The search asks which of 14 crystals that contain vanadium has a basal-plane product of resistivity and mean free path of 9.8 ×10⁻¹⁶ Ω m², within 0.4 ×10⁻¹⁶ Ω m². The basal-plane product of resistivity and mean free path is calculated with PBEsol in VASP, one candidate at a time. Earlier calculations supply the Fermi velocity of the candidates, and the table below gathers these values.

\begin{tabular}{lrr}
\hline
candidate & structure & mean Fermi velocity (×10⁵ m/s) \\
\hline
ZrVC2 & R-3m & 4.07 \\
NbVCO & P3m1 & 3.04 \\
TaVC & P3m1 & 2.58 \\
VMoC2 & P-3m1 & 3.12 \\
HfVN2 & R3m & 2.61 \\
NbVN2 & P3m1 & 2.71 \\
VP2 & P6/mmm & 4.96 \\
ZrVSi2 & P4/mmm & 2.93 \\
TiVCN & R3m & 4.37 \\
TiVSi2 & R-3m & 2.80 \\
VFe & CsCl type & 2.82 \\
NbVC2 & R3m & 3.22 \\
ZrVB2 & P4/mmm & 6.15 \\
VB2 & P6/mmm & 5.01 \\
\hline
\end{tabular}

Earlier results for crystals that contain vanadium show that those with a higher Fermi velocity mostly have a smaller basal-plane product of resistivity and mean free path, and this guided the choice of candidates. Calculating NbVCO first yields a basal-plane product of resistivity and mean free path of 12.8 ×10⁻¹⁶ Ω m². To bring the value down, the search turns to NbVC2, which has a higher Fermi velocity of 3.22 ×10⁵ m/s. Its result is 10.0 ×10⁻¹⁶ Ω m². That result matches the target of 9.8 ×10⁻¹⁶ Ω m², so this crystal is the one that was sought.